CoNi2RuSi8 (P2/m): pressure required for a target density

For CoNi2RuSi8 (P2/m), the pressure giving a density of 5.150 g/cm³ within 0.010 g/cm³ is sought by calculation (PET-OMat-S, UPET). Available settings for the runs: 0, 2.5, 5 and 7.5 GPa. No other values can be run.

The first calculation, at 0 GPa, yields 5.075 g/cm³. Value too low at this point. Because pressure raises the density, the correction points toward 2.5 GPa. Run at 2.5 GPa: 5.152 g/cm³. The target was 5.150 g/cm³, and this result is within tolerance. Done.